For LuH2 (fluorite), the question is at which biaxial strain in the (110) plane the mean nearest-neighbour distance reaches 2.151 Å, within 0.001 Å. Calculations with PBEsol in the unnamed plane-wave code answer it one run at a time. Only the following settings can be computed: -0.75, 0, +0.75 and +1.5 %.

At 0 %, the starting point, the result is 2.147 Å. It is known that stretching a crystal usually moves its atoms apart. Because the result obtained so far is too low, the next run uses +0.75 %, and it yields 2.151 Å. The value now falls within the accepted range around the target, so the search is complete after two runs.